Suppose we need the lattice parameter c of AlB2N3 (Cm) to be 3.2012 Å, within 0.0070 Å. We find the pressure that achieves this by calculating with rev-vdW-DF2 in Quantum ESPRESSO at one setting after another. Runs were not possible at arbitrary settings. We could use 0, 3, 6 and 12 GPa and no others.

Our first calculation is at 12 GPa. The result is 3.0627 Å. The result so far is too low. Since pressure usually shortens the lattice parameters, the next setting should lie on the side that corrects this, so we ran 3 GPa, which gave 3.1586 Å. A linear estimate from the last two runs puts the target at roughly -1.0 GPa. The nearest setting available is 0 GPa, and the run there yields 3.1973 Å. The value is within the tolerance, which completes the search after three runs.